A search is made among 12 crystals of space group Pm-3m that contain antimony for a transverse speed of sound of 2.4 km/s, within 0.1 km/s. One candidate at a time is calculated, with PET-OMAD-S in UPET.

Listed below is the mean atomic mass of each candidate, known beforehand.

```
candidate  mean atomic mass (u)
Sc4SbP3                    49.3
Sc4Sb3P                    72.0
Sb                        121.8
Ca3SbN                     51.2
Sc4Sb3As                   77.5
Sc4SbAs3                   65.8
Sc4Bi3Sb                  116.1
Sc4BiSb3                   94.3
Sn4SbAs3                  102.7
YSc3Sb4                    88.9
Y4Sb3P                     94.0
La4SbP3                    96.3
```

Earlier results for crystals of space group Pm-3m that contain antimony show that those with a higher mean atomic mass mostly have a lower transverse speed of sound. This was used to guide the choice.

1. For Sc4SbAs3, taken first, the transverse speed of sound is 2.9 km/s.
2. Since the last value exceeds the target, a candidate with a higher mean atomic mass is chosen. YSc3Sb4 (88.9 u) gives 2.5 km/s.

This crystal matches the target, so the search is stopped. Total: two runs.